### A screen of crystals that contain gold by density of states near the Fermi level

Which of 12 crystals that contain gold has a density of states near the Fermi level of 0.83 states/eV per atom, within 0.03 states/eV per atom? This is answered by calculating the density of states near the Fermi level of one candidate at a time, with revTPSS in VASP. The crystal structures had been relaxed with PBEsol before these calculations were made.

The following table shows the mean atomic mass of all candidates, known in advance.

<table>
<tr><th>candidate</th><th>structure</th><th>mean atomic mass (u)</th></tr>
<tr><td>In2Au3Sb</td><td>C2/m</td><td>157.05</td></tr>
<tr><td>In2Au3Sb5</td><td>R3m</td><td>142.94</td></tr>
<tr><td>GaFe2Au</td><td>Heusler</td><td>94.60</td></tr>
<tr><td>AgAu4Sb</td><td>P-6m2</td><td>169.59</td></tr>
<tr><td>InAu2Pd</td><td>Pmmm</td><td>153.79</td></tr>
<tr><td>AgAu4Pd</td><td>P-6m2</td><td>167.03</td></tr>
<tr><td>AlNi6Au</td><td>P4/mmm</td><td>72.01</td></tr>
<tr><td>FeCoAuPd</td><td>Pmmm</td><td>104.54</td></tr>
<tr><td>Ni3Au</td><td>Pmmm</td><td>93.26</td></tr>
<tr><td>InAgAu4</td><td>P-6m2</td><td>168.43</td></tr>
<tr><td>Co5AuSn2</td><td>Amm2</td><td>91.13</td></tr>
<tr><td>ZnAu</td><td>CsCl type</td><td>131.18</td></tr>
</table>

Among crystals that contain gold, earlier results suggest that the density of states near the Fermi level mostly falls as the mean atomic mass rises. The search uses this to choose the next candidate.

For the first candidate, FeCoAuPd, the calculation gives 0.76 states/eV per atom.

The last result is too low, so a crystal with a lower mean atomic mass is next: GaFe2Au, whose mean atomic mass is 94.60 u. It gives 0.83 states/eV per atom.

This crystal fits the search, and no further candidates are needed.